Which pressure gives ZrTiTa2Si2 (Amm2) a lattice parameter a of 4.4746 Å, within 0.0090 Å? Runs with r2SCAN in VASP are carried out until this is settled. Runs are available at 0, 3, 6, 9 and 12 GPa and at no other settings.

We begin at 0 GPa and obtain 4.5246 Å. Because the current value is too high and pressure usually shortens the lattice parameters, the setting is moved accordingly. The run at 6 GPa gives 4.4295 Å. The last two runs suggest, by a linear estimate, a setting of about 3.2 GPa. The closest one available is 3 GPa, and it yields 4.4735 Å. This agrees with the target of 4.4746 Å within the tolerance, which concludes the search after three runs.